Crystals of space group P-4m2 that contain oxygen screened for a target density of states near the Fermi level

The goal is a density of states near the Fermi level of 0.28 states/eV per atom, within 0.01 states/eV per atom, and the candidates are 13 crystals of space group P-4m2 that contain oxygen. Calculations with PBEsol in VASP 6.6.1 are done for one candidate at a time. The following table gives the mean nearest-neighbour distance of the candidates, based on earlier calculations.

```
candidate  mean nearest-neighbour distance (Å)
NbVO4                                    1.963
Y2Mn2S3O3                                2.173
ZrNbO4                                   2.058
Y2Cr2S3O3                                2.176
Y2Co2S3O3                                2.123
In2O3                                    2.196
NiAuO2                                   1.981
NiCuO2                                   1.890
CdCoO2                                   2.001
TiNbO4                                   1.961
LiNiO2                                   1.846
ZnCuO2                                   1.957
BiSbO4                                   2.180
```

Earlier results for crystals of space group P-4m2 that contain oxygen show that those with a larger mean nearest-neighbour distance mostly have a lower density of states near the Fermi level. This guides the choice of candidates.

First, CdCoO2 is calculated, giving 0.50 states/eV per atom. Since the value is too high, the next choice is Y2Mn2S3O3, with a larger mean nearest-neighbour distance of 2.173 Å. The result is 0.46 states/eV per atom. That is too high. A candidate with a larger mean nearest-neighbour distance is needed, so In2O3 (2.196 Å) comes next and gives 0.26 states/eV per atom. A linear estimate puts the target at a mean nearest-neighbour distance of about 2.194 Å. Of the remaining crystals, BiSbO4 comes closest with 2.180 Å, and its calculation gives 0.29 states/eV per atom. With this result, the search for a crystal near 0.28 states/eV per atom is complete.